This section records a search for the share of Sb replaced by As that brings the volume per atom of InSb (zinc blende) to 28.43 Å³, with a tolerance of 0.30 Å³. All runs use PET-OMAD-S in UPET 0.3.1. Calculations are available only at the following settings: 0, 25, 50, 75 and 100 %.

Starting at 50 %, the result is 31.35 Å³. The value is too high. As a single run gives no direction, a second is made at 0 %, giving 34.60 Å³. On a straight line through the two latest runs, the target falls at about 95 %. At 100 %, the nearest setting, the value is 28.27 Å³. That is close enough to 28.43 Å³, and no further runs are made. In total three runs were needed.